# Matching a required Fermi velocity within a set of crystals of the NiAs type

Calculations with r2SCAN in VASP 6.6.1 are used to find which of 9 crystals of the NiAs type has a Fermi velocity of 11.869 ×10⁵ m/s, within 0.400 ×10⁵ m/s. They are made for one candidate at a time. The crystal structures had been relaxed beforehand with another method, PBEsol. The mean atomic mass is already known for all candidates. It is listed in the following table.

| candidate | mean atomic mass (u) |
|---|---|
| ZrSe | 85.1 |
| TiCu | 55.7 |
| TiS | 40.0 |
| CuSn | 91.1 |
| CrSe | 65.5 |
| MnSi | 41.5 |
| VP | 41.0 |
| SiSn | 73.4 |
| AuSn | 157.8 |

Among crystals of the NiAs type, a higher mean atomic mass has mostly gone together with a higher Fermi velocity in earlier results, and the search makes use of this.

The first candidate is CrSe, whose Fermi velocity comes out as 3.770 ×10⁵ m/s. The result lies below the target. We therefore turn to a crystal with a higher mean atomic mass, namely AuSn (157.8 u), and obtain 11.806 ×10⁵ m/s. This crystal is therefore the one we were looking for.